## Memo: pressure needed to reach a target net spin moment per atom for InCo4Bi (P-6m2)

This memo reports a search for the pressure at which InCo4Bi (P-6m2) has a net spin moment per atom of 0.54 μB, to within 0.01 μB. All runs use PBEsol in VASP 6.6.1. Only the following settings can be checked: 0, 3, 6 and 12 GPa.

First, at 0 GPa: 0.61 μB.

Too high at the extreme setting means every candidate left lies on one side of it. The next run uses 3 GPa and returns 0.55 μB. That is within tolerance of the target, so the search stops here.